Candidates come from a set of 11 films with (100) faces, and PBE calculations in VASP 6.6.1 give the ionisation energy of each in turn until one reaches 6.0 eV, within 0.1 eV.

For each candidate, earlier calculations supply the band gap, shown in the table that follows.

```
candidate        crystal structure             film  band gap (eV)
Na3PSe4(100)               P-42_1c           11.1 Å            1.5
YSc2InN4(100)                I-4m2            9.4 Å            0.9
Al6Sb2AsP3(100)                 C2            6.1 Å            0.4
CsLiTeO4(100)                  I-4           15.1 Å            2.6
Cd5Te2Se3(100)                Imm2            9.0 Å            1.4
HfTiO4(100)                   Pmma            3.9 Å            2.7
Zn4CdS5(100)                 I-4m2            7.8 Å            2.1
MgCd3HgTe5(100)               Imm2            4.7 Å            1.6
SrCaSi(100)                   Pnma            8.1 Å            0.2
Si3Ge2Sn(100)                 Imm2  4.1 Å, H-capped            1.5
Al2Ga3Sb5(100)               I-4m2            8.8 Å            0.6
```

For films with (100) faces, earlier results indicate that the band gap and the ionisation energy mostly rise together. The search therefore picks candidates by their band gap.

For the first candidate, Si3Ge2Sn(100), the calculation yields an ionisation energy of 4.8 eV. This is too low, so the next candidate has a larger band gap: CsLiTeO4(100), at 2.6 eV. It gives 6.7 eV. Joining the last two results by a straight line gives a band gap of roughly 2.2 eV. We take Zn4CdS5(100) (2.1 eV), the nearest candidate left, and obtain 6.0 eV. That identifies the crystal in question, which ends the search after three runs.